The question addressed is which biaxial strain in the (001) plane brings the in-plane stress of Si7Sn9 (Cmm2) to 0.6 GPa, within 0.2 GPa. Answers are obtained from PBEsol calculations carried out in GPAW. Calculations are available only at the following settings: -1.6, -0.8, +0.8 and +1.6 %.

The first run, at -1.6 %, gives -1.6 GPa. The result up to this point is too low. Given that more stretching needs more tensile stress, the setting +0.8 % is examined next. It gives 0.7 GPa. With this result inside the tolerance, the search is complete after two runs.